### Target band gap for Mg2Zn2SeS3 (P3m1) through adjustment of the biaxial strain in the (10-10) plane

The target is a band gap of 2.932 eV for Mg2Zn2SeS3 (P3m1), with a tolerance of 0.020 eV. We vary the biaxial strain in the (10-10) plane and calculate each setting with HSE06@PBE in GPAW 26.7.0. We took the structures as relaxed with PBEsol and did not relax them again. Keep in mind that calculations can be run only at 0, +0.8, +1.6 and +2.4 %, so the answer has to be one of these settings.

At 0 %, the first calculation gives 3.042 eV. Because the first run already sat at the end of the range and came out too high, every remaining setting lies on one side of it. We therefore continued with +0.8 % and obtained 2.931 eV. Since this is within the tolerance, we stop here. For reference, interpolating between runs gives about +0.793 % as the setting for exactly 2.932 eV.